The task is to determine the biaxial strain in the (0001) plane at which the mean nearest-neighbour distance of MgZn3Cd2O6 (P3m1) reaches 1.972 Å, within 0.001 Å. This is addressed by calculations with LDA in GPAW. Calculations are available only at the following settings: -1, 0, +1 and +2 %.

The first run, at 0 %, gives 1.964 Å. At this stage the result is too low. It is known that stretching a crystal usually moves its atoms apart. The search therefore moves to +1 %, where the value is 1.968 Å.

Drawing a straight line through the two most recent results gives an estimate of about +2.0 %. At +2 %, the nearest setting available, the value is 1.973 Å. The result is close enough to the target, and the search stops after three runs.